## Crystals that contain iodine: screening by longitudinal speed of sound

12 crystals that contain iodine. Looking for a longitudinal speed of sound of 3.81 km/s (within 0.09 km/s). One calculation per candidate, PET-OMat-S in UPET 0.3.1. Earlier calculations give the volume per atom of each candidate. They are listed below.

| candidate | structure | volume per atom (Å³) |
|---|---|---|
| Ca2I3Br | C2/m | 40.692 |
| K2SnI6 | P2_1/c | 45.105 |
| Ni2AsI | P-6m2 | 17.869 |
| NaLaSbI | P4/mmm | 35.210 |
| Cs2Cu2IBr5 | Fmm2 | 34.581 |
| Ca2SnPI3 | P4/mmm | 34.537 |
| Mg2AsI | R3m | 33.134 |
| Cs3As2I9 | P-3m1 | 46.132 |
| Cd2Cu3AgI8 | C2 | 35.618 |
| CsSrI3 | cubic perovskite | 54.372 |
| LiCuHgI4 | P222 | 36.358 |
| MgHf4ZnI2N6 | I4/mmm | 15.160 |

We pick using a trend seen before in crystals that contain iodine. Those with a larger volume per atom mostly have a lower longitudinal speed of sound. The trend is not assumed beyond crystals that contain iodine.

Run 1 is K2SnI6. Its longitudinal speed of sound comes out at 1.48 km/s. Under target, so smaller volume per atom next. Candidate MgHf4ZnI2N6, volume per atom 15.160 Å³. Result: 4.59 km/s. Too high. Next comes Ni2AsI, whose volume per atom is larger at 17.869 Å³. Its result is 3.70 km/s. End of search. Going by the results and the rule used, the volume per atom we want is between 15.160 Å³ and 17.869 Å³. No candidate left to try is in that window. Nearest so far: Ni2AsI (3.70 km/s).